### Search among crystals of space group I-42d for a target volume per atom

I looked for a crystal among 11 crystals of space group I-42d with a volume per atom of 14.7 Å³, within 0.7 Å³, calculating the volume per atom for one candidate at a time with PBE in VASP.

I used the already known mean atomic masses of the candidates, collected in the following table.

| candidate | mean atomic mass (u) |
|---|---|
| MgSnP2 | 51.2 |
| MgSnAs2 | 73.2 |
| InCuSe2 | 84.1 |
| La2CdTe4 | 128.7 |
| MgSnN2 | 42.8 |
| LiGaTe2 | 83.0 |
| MgSiSb2 | 74.0 |
| La2CdSe4 | 100.9 |
| ZrHf3O8 | 62.9 |
| CuInS2 | 60.6 |
| Hf2SiN4 | 63.0 |

To choose among the candidates, I relied on earlier results for crystals of space group I-42d: in these, the volume per atom is mostly larger where the mean atomic mass is higher.

The first candidate is La2CdTe4, whose volume per atom comes out as 32.6 Å³. The value is above the target. Moving to a lower mean atomic mass, I calculated MgSnAs2, whose mean atomic mass is 73.2 u, and found 28.6 Å³. To bring the result down, I turned to MgSnN2, which has a lower mean atomic mass of 42.8 u. Its result is 14.3 Å³. The search therefore ends here, with this crystal as the one sought.